**Screening oxygen-doped crystals by change in volume per atom**

One at a time, candidates from 16 oxygen-doped crystals are calculated with PBEsol in Quantum ESPRESSO until one shows a change in volume per atom of −2.34 %, within 0.10 %. The distance to the site's neighbours of every candidate is known from previous calculations and is collected in the following table.

```
candidate,crystal structure,defect,mean distance to neighbours (Å)
GaAlN2,P-4m2,"O-doped, cell of 32 atoms",1.9918
TaNbCN,P3m1,"O-doped, cell of 36 atoms",2.2518
Si3Ge3N8,P-6,"O-doped, cell of 28 atoms",1.8810
Zr5HfN6,Pmmm,"O-doped, cell of 24 atoms",2.3440
Cu3NF3,Pm-3m,"O-doped, cell of 28 atoms",2.1641
VB2,P6/mmm,"O-doped, cell of 24 atoms",1.6815
Nb2CS,P6_3/mmc,"O-doped, cell of 32 atoms",2.3973
MoN,P6_3mc,"O-doped, cell of 32 atoms",2.2189
V3Ga3N8,P-6,"O-doped, cell of 28 atoms",1.8880
RbBr,rock salt,"O-doped, cell of 32 atoms",3.1626
Ta2N,CdI2 type,"O-doped, cell of 27 atoms",2.2170
Al5InAs4P2,Pmm2,"O-doped, cell of 24 atoms",2.0551
Hf2Nb2PC2N,I4/mmm,"O-doped, cell of 32 atoms",2.4237
Ga3AsN2,P3m1,"O-doped, cell of 24 atoms",2.0928
Hf3NbN4,Pm-3m,"O-doped, cell of 32 atoms",2.3011
LiCl,Immm,"O-doped, +1.6% biaxial strain in the (110) plane, cell of 32 atoms",2.3244
```

Earlier results for oxygen-doped crystals show that those with a larger distance to the site's neighbours mostly have a smaller change in volume per atom. This relation guides the choice among the candidates.

For O-doped TaNbCN, the first candidate, the calculated change in volume per atom is −0.30 %.

The value exceeds the target, so the search moves to a larger distance to the site's neighbours, taking O-doped Hf2Nb2PC2N (2.4237 Å). Its result is 0.61 %.

The value for O-doped Hf2Nb2PC2N departs from the target, which the rule of thumb did not predict. The distance to the site's neighbours is thus not all that counts, and the search proceeds. Since the value is too high, O-doped RbBr is chosen next for its larger distance to the site's neighbours of 3.1626 Å. It yields −2.30 %.

It is thus the crystal that was looked for.